# Searching crystals that contain caesium for a chosen electronic permittivity

The task is to find, among 10 crystals that contain caesium, a crystal whose electronic permittivity is 2.84, to within 0.09. Each candidate is calculated in turn with PBEsol in Quantum ESPRESSO. Each candidate's minimum direct gap has been calculated before, and the values are summarised below.

| candidate | minimum direct gap (eV) |
|---|---|
| CsBr (CsCl type) | 4.437 |
| CsCdBr3 (P6_3/mmc) | 2.812 |
| Cs4ZnCl6 (Im-3m) | 4.100 |
| Cs2NaYBr6 (Fm-3m) | 4.176 |
| Cs2PtH6 (Fm-3m) | 3.783 |
| CsTiTlF6 (P3m1) | 4.198 |
| CsAgO (Cmcm) | 1.449 |
| Cs2TeI6 (Fm-3m) | 1.511 |
| CsLiTe (P4/nmm) | 2.260 |
| Cs3Sb2Cl9 (P321) | 2.237 |

Earlier results for crystals that contain caesium show that those with a larger minimum direct gap mostly have a lower electronic permittivity, and this guides the choice of candidates.

We begin with Cs3Sb2Cl9. Its electronic permittivity comes out as 3.76.

Too high. CsCdBr3, with a larger minimum direct gap of 2.812 eV, comes next. It yields 3.58.

This is too high, so a crystal with a larger minimum direct gap comes next: Cs2PtH6, with 3.783 eV. It gives 2.86.

This matches the target within the tolerance, so this crystal is the one we were looking for.